Task: find the biaxial strain in the (001) plane at which LiCl (rock salt) has a minimum direct gap of 6.219 eV, within 0.008 eV. The runs use PBE in CP2K. We can run the calculation at -2, -1, 0, +1 and +2 % only.

Start at +1 %. The result is 6.117 eV.
The value is below the target. The direction is not yet known. A second run at +2 % gives 6.031 eV.
A linear estimate from the last two runs gives about −0.2 %. The closest setting we can use is 0 %. The result is 6.204 eV.
Right direction, not far enough. We continue to −1 % and get 6.244 eV.
No setting meets the target. The settings −1 % and 0 % are neighbours, and 6.219 eV lies between their results. Neither is close enough. The nearest is 0 %, which gives 6.204 eV. Linear interpolation puts the target at about −0.4 %.